Tuning the shortest interatomic distance of Sb (diamond) by pressure

The task is to determine the pressure that brings the shortest interatomic distance of Sb (diamond) to 2.863 Å, allowing a deviation of 0.010 Å. Each run is a PBEsol calculation in the unnamed code. Consider only -2, -1, 0, 0.3, 0.7, 1.5, 3, 5, 7.5 and 10 GPa, since runs at any other setting are not possible here.

We begin at 0 GPa and obtain 2.974 Å. The current result is too high. It is known that pressure usually brings the atoms closer together. The search therefore moves to 0.3 GPa, which gives 2.965 Å. Drawing a straight line through the last two results puts the target near 3.70 GPa. The closest setting available is 3 GPa. It gives 2.900 Å. A straight line through the last two runs reaches the target at about 4.54 GPa. The nearest available setting is 5 GPa, which gives 2.862 Å. The value is accepted. In total, four runs were made.